I want to find the thickness of a film with (11-20) faces at which AlInSbAs (P3m1) has a minimum direct gap of 1.09 eV, to within 0.04 eV. The runs use vdW-DF-C09 in SIESTA. All structures had first been relaxed using PBE. The setup allows runs at 6.6, 10.9, 15.3 and 19.7 Å, with no settings in between or beyond these.

First run: at 10.9 Å, the value is 0.83 eV.

That is too low. With one run it is not yet clear which way to go, so a second run is made at 15.3 Å. It gives 0.56 eV.

Wrong direction. The run at 6.6 Å, on the other side, gives 1.10 eV.

This meets the target of 1.09 eV within the tolerance, which ends the search.

The runs described so far are listed below in the order in which they were done.

\begin{tabular}{lr}
\hline
thickness (Å) & minimum direct gap (eV) \\
\hline
10.9 & 0.83 \\
15.3 & 0.56 \\
6.6 & 1.10 \\
\hline
\end{tabular}